Calculations with SevenNet-0 in SevenNet are used to find the pressure at which La2Al6AuPt (Cm) has a lattice parameter b of 4.371 Å. A deviation of up to 0.004 Å is accepted. The search is limited to the settings 0, 1, 2 and 4 GPa, since runs are possible there and nowhere else.

The first setting is 0 GPa, and it gives 4.391 Å. So far the result is too high. It is known that pressure usually shortens the lattice parameters. This points to 1 GPa as the next setting, which gives 4.369 Å. This result is close enough to the target, so no further run is needed.